Which of 10 crystals of space group R-3 has a maximum zone-centre phonon frequency without LO shift of 773.6 cm⁻¹, to within 20.0 cm⁻¹? I answer it with SevenNet-l3i5+D3(BJ) in SevenNet, one candidate after another. From earlier calculations, the candidates have the following values of bulk modulus.

```json
[
  {"candidate": "Ba2Hf7Se16", "bulk modulus (GPa)": 61.70},
  {"candidate": "La2ScAlO6", "bulk modulus (GPa)": 172.21},
  {"candidate": "Ba2Hf7S16", "bulk modulus (GPa)": 80.46},
  {"candidate": "Na2NbSbO6", "bulk modulus (GPa)": 145.02},
  {"candidate": "Li8GeO6", "bulk modulus (GPa)": 102.73},
  {"candidate": "LuAl3O6", "bulk modulus (GPa)": 200.45},
  {"candidate": "ScInO3", "bulk modulus (GPa)": 165.85},
  {"candidate": "Ba2Zr2Ti3O12", "bulk modulus (GPa)": 117.83},
  {"candidate": "LaTaPb2O6", "bulk modulus (GPa)": 101.04},
  {"candidate": "Li2TaNbO6", "bulk modulus (GPa)": 142.00}
]
```

Among crystals of space group R-3, a higher bulk modulus mostly goes with a higher maximum zone-centre phonon frequency without LO shift, according to earlier results. That guides which candidate I try. For ScInO3, the first candidate, the maximum zone-centre phonon frequency without LO shift comes out at 609.0 cm⁻¹. The result falls short, so a crystal with a higher bulk modulus comes next. For LuAl3O6 (200.45 GPa) I get 782.0 cm⁻¹. This lies within the tolerance, so the search ends with this crystal after two runs.